Screening crystals of space group R3m that contain sulfur for a given band gap

Among 14 crystals of space group R3m that contain sulfur, which reaches a band gap of 1.11 eV to within 0.08 eV? Calculations with FLEUR at the LDA level, one crystal at a time, decide it. Prior to these runs, each structure was relaxed with PBEsol. Candidates and their mean atomic mass, known beforehand:

```
candidate,mean atomic mass (u)
ZnHgS2,83
Tl3AsS3,112
CdHgTeS,118
BeCdSeS,58
Hg4SnTeS4,118
Zn3CdSeS3,60
Zn2SeS,60
MnHgSeS,92
ZnBeS2,35
MgCdSeS,62
MgPbSeS,86
NbCu3Se3S,69
CrAgS2,56
ZnS,49
```

Earlier results show that, for crystals of space group R3m that contain sulfur, the band gap is mostly smaller when the mean atomic mass is higher. This guides which candidate comes next.

We start with CrAgS2, which gives 0.20 eV.

Below the target, hence ZnBeS2 next, whose mean atomic mass of 35 u is lower. Result: 2.64 eV.

The last two results, joined by a straight line, suggest a mean atomic mass of roughly 48 u. The remaining candidate nearest to it, ZnS at 49 u, yields 2.02 eV.

The search ends without a match. The results so far and the search rule put the wanted mean atomic mass between 49 u and 56 u, and no untried candidate falls in that range. The closest result was that of ZnS, at 2.02 eV.